Calculations with SevenNet-0 in SevenNet 0.13.0, made one candidate at a time, are used to find which of 17 crystals that contain calcium reaches an elastic constant C13 of 86.2 GPa, within 3.0 GPa.

For each candidate, the formation energy has already been calculated. Those values are as follows.

| candidate | formation energy (eV/atom) |
|---|---|
| Ca2FeMoSi2 (P-4m2) | -0.4153 |
| CaLi4CdGe2 (R-3m) | -0.3581 |
| Ca6SeSO4 (P-3m1) | -2.5306 |
| CaPt6B2 (P6/mmm) | -0.5409 |
| CaCuSe2 (P4/mmm) | -0.8694 |
| Ca2TiSnO6 (P4/mmm) | -2.6142 |
| CaLa2Cu2O6 (I4/mmm) | -2.3322 |
| Ca3SeO2 (P-3m1) | -2.4773 |
| CaTiBePb2 (P4/nmm) | 0.0032 |
| SrCaSn2O6 (P4/mmm) | -2.1654 |
| CaLaBi (I4/mmm) | -0.7444 |
| CaAlAsO (P6_3mc) | -1.8123 |
| Ca2SO (P4/mmm) | -2.3161 |
| SrCa6Si (P4/mmm) | -0.0448 |
| Ca2MgSbN (P4/mmm) | -0.9412 |
| CaHf2PbO6 (P4/mmm) | -2.9362 |
| CaTiO2F2 (R3m) | -3.2413 |

The choice is guided by what earlier results show for crystals that contain calcium: those with a higher formation energy mostly have a lower elastic constant C13.

We start with CaTiO2F2, which gives 96.0 GPa. Too high, so we turn to a higher formation energy, choosing Ca2TiSnO6 (-2.6142 eV/atom), which gives 87.9 GPa. That settles it: this is the crystal that meets the target of 86.2 GPa.